Goal: find the pressure that gives GaInN2 (P6_3mc) a band gap of 0.317 eV, to within 0.008 eV. Method: PBEsol in Quantum ESPRESSO 7.5. Only 0, 2, 4, 6 and 8 GPa can be used as settings.

The first run is at 2 GPa. It gives 0.279 eV. The value is too low. We do not yet know the direction, so we try 4 GPa. This gives 0.322 eV. That is close enough to 0.317 eV. We stop here. For exactly 0.317 eV, interpolation gives a setting of about 3.77 GPa.